At what pressure is the lattice parameter c of CdSnSe2 (P-6m2) equal to 16.970 Å, within 0.040 Å? We answer with r2SCAN+rVV10 runs in the unnamed plane-wave code. We may compute the crystal at 0, 1.5, 3 and 6 GPa and at no other setting.

At 0 GPa, the first run gives 17.751 Å. The value is too high. We know that pressure usually shortens the lattice parameters, so 1.5 GPa is the setting to try, and it yields 17.216 Å. Right direction, but not far enough. Going on to 3 GPa gives 17.117 Å. Drawing a straight line through the last two points puts the target near 5.2 GPa. We run the nearest setting, 6 GPa, and get 16.965 Å. This is within the tolerance, and the search stops here, after four runs.